Using PBE in GPAW 26.7.0, runs on Ge (diamond) are made at several values of biaxial strain in the (111) plane until the in-plane stress comes to -1.3 GPa, within 0.2 GPa. The accessible settings are limited to -1.6, -0.8, +0.8 and +1.6 %, and the answer is therefore confined to these values.

The initial run at +0.8 % returned 1.0 GPa. The present result is too high, and because more stretching needs more tensile stress, the appropriate side of the range is clear. The next run, at -0.8 %, returned -1.2 GPa. This result falls within the accepted tolerance around the target of -1.3 GPa. No further setting was tested.